The question here is which of 12 crystals of space group P6_3mc that contain tellurium has a maximum zone-centre phonon frequency without LO shift of 198.5 cm⁻¹, within 9.0 cm⁻¹. We calculate the maximum zone-centre phonon frequency without LO shift one candidate at a time, with PBEsol in VASP. For reference, the candidates and their mean nearest-neighbour distances from earlier calculations are:

\begin{tabular}{lr}
\hline
candidate & mean nearest-neighbour distance (Å) \\
\hline
Hg2TeS & 2.6184 \\
Cd2TeS & 2.6001 \\
MgZnTe2 & 2.6705 \\
MgZnCdTe3 & 2.7119 \\
CdTe & 2.8105 \\
Zn2TeS & 2.4030 \\
MgHgTe2 & 2.7975 \\
Mg2TeS & 2.5319 \\
HgZnTe2 & 2.6793 \\
HgTe & 2.8199 \\
MgTe & 2.7885 \\
CuTeCN & 1.5669 \\
\hline
\end{tabular}

For crystals of space group P6_3mc that contain tellurium, earlier calculations suggest that as mean nearest-neighbour distance rises, maximum zone-centre phonon frequency without LO shift tends to fall. The choice of the next candidate follows this trend.

First up is MgZnTe2. The calculation gives a maximum zone-centre phonon frequency without LO shift of 287.8 cm⁻¹. That is too high, so we move to a crystal with a larger mean nearest-neighbour distance: MgZnCdTe3, at 2.7119 Å. It gives 280.7 cm⁻¹. Above target. Going to a larger mean nearest-neighbour distance, we calculate MgTe (2.7885 Å) and get 275.9 cm⁻¹. We need to come down, so we try HgTe, whose mean nearest-neighbour distance of 2.8199 Å is larger. The calculation gives 135.6 cm⁻¹. Since we fell short, the next choice is MgHgTe2, with a smaller mean nearest-neighbour distance of 2.7975 Å. Its result is 261.8 cm⁻¹. Too high, so we pick a candidate with a larger mean nearest-neighbour distance. CdTe has 2.8105 Å and gives 157.8 cm⁻¹. This is where the search stops. Judging by the results and the guiding rule, a matching crystal would have a mean nearest-neighbour distance somewhere between 2.7975 Å and 2.8105 Å. Among the candidates not yet tried, none lies there. The closest result so far is 157.8 cm⁻¹, for CdTe.